## Finding the biaxial strain in the (001) plane that gives W2MoO9 (Cmmm) the wanted volume per atom

Here we search for the biaxial strain in the (001) plane that gives W2MoO9 (Cmmm) a volume per atom of 15.30 Å³, within 0.04 Å³. Each run is a calculation with PET-OMAD-S in UPET. We can only run the calculations at the following settings: -1, 0, +1 and +2 %. Values in between are not available.

Our first run is at 0 %. It gives 15.01 Å³.
The value so far is too low. Since stretching a crystal usually gives it more volume, the next run uses +1 %, and it gives 15.29 Å³.
That is close enough to the target of 15.30 Å³, so the search stops here after two runs.